### Search for the strain along [001] under uniaxial stress that gives NaFeO2 (C2/m) the wanted density

Calculations with r2SCAN (VASP 6.6.1) were used to establish which strain along [001] under uniaxial stress brings the density of NaFeO2 (C2/m) to 4.36 g/cm³, with a tolerance of 0.01 g/cm³. At -2, -1, +1 and +2 %, and at no other setting, runs could be performed.

The first run, at -2 %, gives 4.45 g/cm³. Because stretching a crystal usually lowers its density, a result that is too high points to +1 % as the next setting. That run gives 4.37 g/cm³. This lies within the tolerance, so the search ends here.